## CaMnO2 (C2/m): biaxial strain in the (001) plane required for a target volume per atom

We seek the biaxial strain in the (001) plane at which the volume per atom of CaMnO2 (C2/m) reaches 12.21 Å³ within 0.02 Å³, using calculations with PBE in VASP 6.6.1. Runs exist for -2.4, -1.6, -0.8 and 0 % and for no other setting.

We start at 0 %, which gives 12.47 Å³. The result is too high. It is known that stretching a crystal usually gives it more volume, which points to -1.6 %. The run at -1.6 % gives 12.21 Å³. The result matches the target of 12.21 Å³ within tolerance, and no further runs are needed.